To find which of 15 crystals that contain thorium has an electronic permittivity of 5.52 within 0.20, candidates are calculated singly with PBEsol in the unnamed code.

Earlier calculations provide the band gap of all candidates. They are listed here.

| candidate | structure | band gap (eV) |
|---|---|---|
| Th2SN2 | I4/mmm | 1.838 |
| ThZr2O6 | P-31m | 4.102 |
| ThNa2F6 | P-62m | 6.668 |
| Th2SeN2 | I4/mmm | 1.735 |
| Th2BrN2Cl | P4mm | 2.322 |
| ThO2 | rutile | 4.105 |
| ThTi2O6 | C2/c | 3.240 |
| Th2TeN2 | I4/mmm | 1.511 |
| ThHf2O6 | P-31m | 4.516 |
| ThO2 | Pnma | 3.418 |
| ThTi2O6 | C2/m | 2.992 |
| ThNaCuS3 | Cmcm | 1.823 |
| Th2SiGeO8 | I-4m2 | 4.366 |
| ThO2 | fluorite | 4.402 |
| Th2BrN2Cl | P2_1/m | 2.314 |

The choice among crystals that contain thorium is guided by earlier results. Within crystals that contain thorium, a larger band gap mostly comes with a lower electronic permittivity.

ThHf2O6 comes first and gives an electronic permittivity of 4.57. Too low, so the search moves to a smaller band gap. ThZr2O6, with 4.102 eV, gives 4.75. Linear estimation places the target at a band gap near 2.331 eV. Among the candidates left, Th2BrN2Cl (P4mm) lies nearest, at 2.322 eV, and its result is 6.36. A straight line through the last two points suggests a band gap of about 3.251 eV, so ThTi2O6 (C2/c), with 3.240 eV, is next. It gives 5.78. By a straight line through the two latest results, the target lies near a band gap of 3.652 eV. The nearest remaining candidate is ThO2 (Pnma), with 3.418 eV, which gives 5.50. The crystal matches the target of 5.52. The search ends after five runs.